### Locating a target minimum direct gap among crystals of space group R3m that contain sulfur

The search is for a crystal among 14 crystals of space group R3m that contain sulfur whose minimum direct gap is 0.9 eV, within 0.1 eV. Candidates are calculated one at a time with HSE06 in VASP. The geometries come from an earlier relaxation with PBEsol. The mean atomic mass of each candidate is already known and is listed below.

```
candidate   mean atomic mass (u)
Zn4CdS5                     53.4
Sn4TeS7                     68.9
ZnPbTeS                    108.1
GeSnSeS                     75.6
CsS3Br                      61.8
MgPbSeS                     85.6
Zn4SnSe2S3                  63.4
HgPbSeS                    129.7
BePb3SeS3                  100.7
InCdSbS                     95.3
MgZn4Se2S3                  54.0
Ge4SnTe4S                   95.2
Mg3Hg2SeS4                  68.1
Cd4HgSe2S3                  90.4
```

Earlier results for crystals of space group R3m that contain sulfur show that those with a higher mean atomic mass mostly have a smaller minimum direct gap. This relation guides the choice among the candidates.

First, Mg3Hg2SeS4 is calculated. Its minimum direct gap comes out as 1.1 eV.

This is too high, so a crystal with a higher mean atomic mass comes next: GeSnSeS, with a mean atomic mass of 75.6 u. It gives 0.4 eV.

A linear estimate from the last two results places the target near a mean atomic mass of 70.2 u. The closest remaining candidate is Sn4TeS7, at 68.9 u, which yields 0.9 eV.

This crystal is therefore the one sought, and the search ends.